For MnHO2 (P2_1/c), we search for the pressure that yields a lattice parameter c of 5.2540 Å, allowing a deviation of 0.0090 Å. Each trial is a calculation with r2SCAN in GPAW. The calculations, however, can only be carried out at 0, 4, 8 and 16 GPa, and at no other settings.

The first run, at 16 GPa, gives 5.1767 Å.

The result up to this point is too low. It is known that pressure usually shortens the lattice parameters, so the setting has to be shifted accordingly, and with 4 GPa the calculation gives 5.2931 Å.

Drawing a straight line through the two latest results, we expect the target near 8.0 GPa. We therefore run at 8 GPa, the closest setting available, and obtain 5.2485 Å.

That is within the tolerance around the target of 5.2540 Å, which brings the search to an end.